# Finding the pressure that gives AlInO3 (P6_3/mmc) a desired density

At which pressure does the density of AlInO3 (P6_3/mmc) come to 5.89 g/cm³, within a tolerance of 0.01 g/cm³? To answer this, a series of PBEsol calculations was run in VASP. Calculations are available only at 0, 1.5, 3 and 4.5 GPa, so the answer can be given only in terms of these settings.

The search begins at 0 GPa, where the calculation yields 5.77 g/cm³. It is established that pressure raises the density. As the value found up to this point is too low, the search continued at 1.5 GPa, where the calculation gave 5.81 g/cm³. A linear estimate based on the last two runs puts the target near 4.5 GPa. Since the closest setting available is 4.5 GPa, the run is made there, with a result of 5.89 g/cm³. The result is thus within the tolerance, which concludes the search after three runs.